A target minimum direct gap among crystals that contain aluminium

The search covers 11 crystals that contain aluminium. The target is a minimum direct gap of 0.610 eV with a tolerance of 0.100 eV, and each candidate is calculated singly with WC in GPAW. The starting point is the formation energy of each candidate, taken from earlier calculations. The table lists them.

| candidate | formation energy (eV/atom) |
|---|---|
| CsAlS2 (Fd-3m) | -1.090 |
| Al2CdS4 (spinel) | -1.025 |
| AlGaO3 (R3c) | -2.494 |
| YAl2N3 (P-3m1) | -1.289 |
| AlPSe2S2 (C2) | -0.462 |
| Al3P2N (I-4m2) | -0.668 |
| Al2SbAs (P-4m2) | -0.266 |
| AlBP2 (P3m1) | -0.218 |
| Al2TeC (I-42d) | -0.171 |
| Al2CO (I-42d) | -1.265 |
| AlSiCN (P3m1) | -0.828 |

Among crystals that contain aluminium, a higher formation energy mostly goes with a smaller value of the minimum direct gap, according to earlier results. The search uses this relation.

AlPSe2S2 is calculated first. The result is 1.567 eV.

The result is above the target. Moving to a higher formation energy leads to AlBP2, whose formation energy is -0.218 eV/atom. The calculation gives 1.214 eV.

Since the result is too high, a candidate with a higher formation energy is chosen. Al2TeC has a formation energy of -0.171 eV/atom and gives 0.630 eV.

This crystal is therefore the one sought, and the search ends.